# Search among crystals with the rock-salt structure for a crystal with a prescribed Young's modulus

Among 9 crystals with the rock-salt structure, one with a Young's modulus of 79.80 GPa, within 9.00 GPa, was sought. The Young's modulus was calculated for one candidate at a time with UPET at the PET-OMAD-S level.

From earlier calculations, the following values of volume per atom are available for the candidates.

<table>
<tr><th>candidate</th><th>volume per atom (Å³)</th></tr>
<tr><td>PtSe</td><td>17.7</td></tr>
<tr><td>BeO</td><td>5.9</td></tr>
<tr><td>SnSe</td><td>26.3</td></tr>
<tr><td>HfB</td><td>13.8</td></tr>
<tr><td>LiBr</td><td>19.8</td></tr>
<tr><td>InAs</td><td>22.6</td></tr>
<tr><td>GaAs</td><td>18.7</td></tr>
<tr><td>CsF</td><td>26.3</td></tr>
<tr><td>AlAs</td><td>18.0</td></tr>
</table>

Earlier results for crystals with the rock-salt structure show that those with a larger volume per atom mostly have a lower Young's modulus. This is used to guide the choice of candidates. GaAs was calculated first, yielding a Young's modulus of 65.70 GPa. A result below the target was obtained, so AlAs was selected, having a smaller volume per atom of 18.0 Å³. The calculation gave 81.93 GPa. The target of 79.80 GPa is thus met within the tolerance, and the search is concluded after two runs.